The aim here is to find the biaxial strain in the (001) plane at which the volume per atom of Al3In2As5 (C2) comes to 25.05 Å³, within 0.05 Å³. Each step is a SevenNet-l3i5+D3(BJ) calculation run in SevenNet. Calculations are available only at -2, -1, 0, +1 and +2 %, so the answer has to be one of these settings.

At -2 %, the starting point, the result is 24.53 Å³. At present the result is too low. We know that stretching a crystal usually gives it more volume, and this points towards 0 %. That setting gives 25.04 Å³. Since this is within the tolerance of the target value, the search is complete after two runs.